Calculations with PBEsol in VASP 6.6.1 determine the strain along [111] under uniaxial stress at which the uniaxial stress of LiH (rock salt) comes to 0.74 GPa, within 0.20 GPa. The available settings are limited to -1.6, -0.8, +0.8 and +1.6 %.

A first calculation at −1.6 % yields −1.64 GPa.

It is known that more stretching needs more tensile stress. The value so far being too low, +0.8 % was chosen next and gave 0.82 GPa.

This meets the target of 0.74 GPa within the tolerance, and the search stops after two runs.